We calculate the electron affinity of 11 films with (001) faces one by one with r2SCAN in VASP 6.6.1 until one lands within 0.100 eV of 2.759 eV. These calculations use structures previously relaxed with PBEsol.

We already know the band gap of each candidate from earlier calculations, listed here.

```json
[
  {"candidate": "Na2CdSnS4(001)", "crystal structure": "I-42m", "film": "16.4 Å", "band gap (eV)": 0.9},
  {"candidate": "Si3Ge2(001)", "crystal structure": "C2/m", "film": "5.3 Å, H-capped", "band gap (eV)": 2.5},
  {"candidate": "Ge3Sn2O10(001)", "crystal structure": "–", "film": "7 Å, Sn at the surface", "band gap (eV)": 0.6},
  {"candidate": "SnF2(001)", "crystal structure": "P4_12_12", "film": "6.1 Å", "band gap (eV)": 3.2},
  {"candidate": "ZrGeO4(001)", "crystal structure": "–", "film": "10 Å, O at the surface", "band gap (eV)": 4.5},
  {"candidate": "AgF(001)", "crystal structure": "rock salt", "film": "7.3 Å", "band gap (eV)": 0.4},
  {"candidate": "KSbF6(001)", "crystal structure": "Fm-3m", "film": "13.6 Å", "band gap (eV)": 6.1},
  {"candidate": "Na3Ag2Cl5(001)", "crystal structure": "–", "film": "14 Å, Ag at the surface", "band gap (eV)": 2.3},
  {"candidate": "CaO(001)", "crystal structure": "rock salt", "film": "7.2 Å", "band gap (eV)": 3.3},
  {"candidate": "Ir2SbAsS2(001)", "crystal structure": "P2_1", "film": "17.7 Å", "band gap (eV)": 0.6},
  {"candidate": "TaNO(001)", "crystal structure": "C2/m", "film": "12.8 Å", "band gap (eV)": 2.0}
]
```

Earlier results for films with (001) faces show that a larger band gap mostly goes with a smaller electron affinity. This guides the choice of the next candidate.

The first candidate is CaO(001), with an electron affinity of 0.886 eV.

The result falls short of the target. We move to a smaller band gap and take Na2CdSnS4(001) (0.9 eV), which yields 5.533 eV.

A linear estimate places the target at about 2.3 eV in band gap, so we run Na3Ag2Cl5(001), whose band gap of 2.3 eV is nearest. The result is 3.705 eV.

A straight line through the last two results puts the target at a band gap of about 3.0 eV. The closest remaining candidate is SnF2(001), at 3.2 eV, and it gives 2.794 eV.

That value meets the target, which identifies this crystal and ends the search.